We want to find the pressure at which TaVCo6 (P-6m2) has a density of 10.74 g/cm³, give or take 0.02 g/cm³. To find it, we run SevenNet-l3i5 in SevenNet. Runs exist for 0, 4, 8 and 12 GPa. Those are the only settings we can pick from.

Starting at 0 GPa, the result is 10.57 g/cm³. The current value is too low. It is known that pressure raises the density. Following that, the next setting is 4 GPa, with a result of 10.73 g/cm³. That meets the target of 10.74 g/cm³ within the tolerance. The search took two runs in total.